To locate the pressure giving a volume per atom of 15.107 Å³ (within 0.070 Å³) for Sr2CrN3 (P-1), a series of MS2 calculations was run in VASP. The grid of settings comprised 0, 3, 6 and 12 GPa only.

A first calculation was made at 0 GPa and gave 15.580 Å³. The run so far had given a value that was too high. The next setting, 3 GPa, was taken on the side indicated because pressure lowers the volume per atom. It yielded 15.124 Å³. This agreed with the target of 15.107 Å³ within the tolerance, and no more runs were needed after two runs.